Goal of this search: a band gap of 0.93 eV for Ga3InS4 (P3m1), with a tolerance of 0.03 eV. The setting varied is biaxial strain in the (0001) plane. Calculations use rev-vdW-DF2 in VASP. We may pick from -1, 0, +1 and +2 %. No other setting can be run.

We start at 0 %. The result is 1.16 eV. Above target. To learn which way to move, a second run is made at +1 %. It gives 0.95 eV. Close enough. The target of 0.93 eV is reached, and the search ends after two runs.